**LiTaNbAgO6 (R3): the strain along [0001] under uniaxial stress required for a specified mean nearest-neighbour distance**

The aim was to find the strain along [0001] under uniaxial stress at which the mean nearest-neighbour distance of LiTaNbAgO6 (R3) reached 1.9873 Å within 0.0004 Å. This was determined from MACE-MPA-0 calculations in MACE 0.3.16. The grid of settings comprised -2, -1, 0, +1 and +2 % only.

The initial setting was 0 %, giving 1.9913 Å.

As the first result lay above the target and its dependence on the setting was not yet known, the next run was made at +2 %. This gave 1.9873 Å.

This lay close enough to the target of 1.9873 Å, and the search stopped after two runs.